Find the biaxial strain in the (001) plane for which the minimum optical phonon frequency of RuB2 (Pmmn) equals 143 cm⁻¹, within 1 cm⁻¹. The calculations use MACE-MPA-0 and run in MACE. A calculation is possible at 0, +0.8, +1.6 and +2.4 %, but at no other setting.

We start at +1.6 %. The result is 139 cm⁻¹. The value is below the target. We do not yet know the direction. A second run at +2.4 % gives 136 cm⁻¹. Fit a straight line to the last two points. The target falls at about +0.53 %. So the next run is at +0.8 %. It gives 143 cm⁻¹. This meets the target of 143 cm⁻¹ within the tolerance. The search took three runs.

All runs so far are collected in the following table, in order.

| strain (%) | min. optical phonon at Γ (cm⁻¹) |
|---|---|
| 1.6 | 139 |
| 2.4 | 136 |
| 0.8 | 143 |